This section finds the biaxial strain in the (0001) plane at which Ga2In2AsP3 (R3m) has a strain normal to the plane of -1.47 %, within 0.20 %. The runs use PET-OMat-S+D3(BJ) in UPET. The available runs are limited to -3, -1.5, +1.5 and +3 %.

Starting at -3 %, the value is 1.77 %. The result so far is too high. Since a crystal that is stretched in a plane usually gets thinner across it, the next setting is -1.5 %. It gives 0.87 %. A linear estimate from the last two runs puts the target near +2.4 %. The closest available setting is +3 %, which gives -1.53 %. This lies close enough to the target of -1.47 %. The search stops after three runs.